Finding the right share of Te replaced by Se for the mean nearest-neighbour distance of BeTe (zinc blende)

For BeTe (zinc blende), we want a mean nearest-neighbour distance of 2.406 Å (within 0.009 Å) and ask which share of Te replaced by Se gives it. Calculations with GFN1-xTB in tblite were used to find out. The calculations could be done at 0, 25, 50, 75 and 100 % only.

The run at 75 % comes out at 2.265 Å. The value is below the target, but from a single run we do not know in which direction to move. A second run at 25 % gives 2.323 Å. Since the last step helped but did not reach the target, we continued to 0 %, which gives 2.405 Å. We stopped here, since this result is within the tolerance. In total the search took three runs.

Here are all of the runs from this section, listed in the order they were carried out.

\begin{tabular}{lr}
\hline
share replaced (\%) & mean nearest-neighbour distance (Å) \\
\hline
75 & 2.265 \\
25 & 2.323 \\
0 & 2.405 \\
\hline
\end{tabular}